This workflow looks for the pressure that brings the longitudinal speed of sound of ZnSe (zinc blende) to 4.62 km/s, with a tolerance of 0.01 km/s. The calculations use PBEsol in Quantum ESPRESSO. The set of settings for which runs can be carried out is fixed to 0, 1, 2 and 4 GPa.

The first run, at 0 GPa, gives 4.40 km/s.

With the first run at the edge of the available settings already too low, the search can only continue in one direction. It proceeds to 1 GPa, where the result is 4.47 km/s.

A linear estimate from the last two results places the target near 3.1 GPa. The next run is therefore at 4 GPa, the closest setting available, and it gives 4.62 km/s.

This value matches 4.62 km/s within the tolerance, which ends the search.